Using PBE in the unnamed plane-wave code, the Debye temperature is calculated candidate by candidate until one of the 12 crystals that contain nitrogen comes within 10 K of 522 K.

The table below lists the volume per atom of each candidate, taken from earlier calculations.

| candidate | structure | volume per atom (Å³) |
|---|---|---|
| TaNbN2 | Pc | 10.94 |
| AlGaAsN | Pmm2 | 16.55 |
| YSc4AlN6 | Cm | 11.64 |
| TiSiN2O | P2_1 | 14.38 |
| NbN | I4_1md | 10.95 |
| ScAl3Ga2N6 | P3m1 | 11.65 |
| Al6As3P2N | P31m | 19.85 |
| ZrHfCrN3 | I4mm | 11.24 |
| ScAlGa2N4 | P-42m | 12.17 |
| YGa2N3 | P-3m1 | 11.42 |
| Sc3Al2GaN6 | R3 | 12.75 |
| ScHfN2 | P4/mmm | 11.55 |

Guided by earlier results for crystals that contain nitrogen, the search assumes that a larger volume per atom mostly means a lower Debye temperature. Starting with ScAl3Ga2N6, the calculation gives 673 K. With the result too high, AlGaAsN follows, having a larger volume per atom of 16.55 Å³. It gives 426 K. The last two results, joined by a straight line, point to a volume per atom near 14.65 Å³. Next is TiSiN2O, whose volume per atom of 14.38 Å³ is the closest remaining. The result is 565 K. After three runs, the search ends without a match. Judging from the computed results and the search rule, the volume per atom of the wanted crystal is expected to lie between 14.38 Å³ and 16.55 Å³. No remaining candidate has a volume per atom in that interval. The closest result was that of TiSiN2O, with 565 K.